### Search among films with (110) faces for a specified ionisation energy

This search concerns 8 films with (110) faces, of which one with an ionisation energy within 0.10 eV of 2.91 eV is to be found. Each candidate is evaluated separately in Quantum ESPRESSO with HSE06. Prior to these calculations, the structures had been relaxed using r2SCAN.

The table below lists the band gap of the candidates, as determined in earlier calculations.

| candidate | crystal structure | film | band gap (eV) |
|---|---|---|---|
| SrH2(110) | fluorite | 8.3 Å | 2.607 |
| NbN(110) | I4_1md | 7.1 Å | 0.525 |
| NaHS(110) | P2_1/m | 8.7 Å | 4.245 |
| LaVO4(110) | I4_1/amd | 7.9 Å | 4.370 |
| LiCl(110) | rock salt | 7.2 Å | 6.273 |
| Si(110) | Ia-3 | 9.3 Å, H-capped | 1.180 |
| Ba2S3(110) | I4_1md | 6.2 Å | 2.702 |
| BP(110) | zinc blende | 20.8 Å | 1.164 |

The choice of candidates is guided by earlier results for films with (110) faces, in which a larger band gap mostly goes with a higher ionisation energy.

1. Starting with Ba2S3(110), a value of 4.55 eV was obtained.
2. As the last result is too high, Si(110), with a smaller band gap (1.180 eV), was calculated next and gave 4.90 eV.
3. The value obtained for Si(110) runs counter to the rule of thumb, indicating that the band gap is not all that matters. The search is therefore continued. Since the value was above the target, NbN(110) was tried next, with a smaller band gap of 0.525 eV. The result was 2.87 eV.

The target of 2.91 eV is thereby met within the tolerance, and this crystal is identified as the one sought.